The task: find the thickness of a film with (110) faces at which TaVC2 (P4/mmm) has a work function of 3.770 eV, to within 0.020 eV. Each run is a PBE calculation in the unnamed plane-wave code. The choice is limited to 4.4, 6.5, 8.7 and 10.9 Å, the only settings at which runs can be made.

A first run at 8.7 Å gives 3.804 eV.

Too high. To learn which way to move, we run a second time at 4.4 Å and get 3.571 eV.

The results at 4.4 Å and 8.7 Å bracket the target. A run at 6.5 Å, between the two, gives 3.763 eV.

That is close enough to the target of 3.770 eV, and we are done after three runs.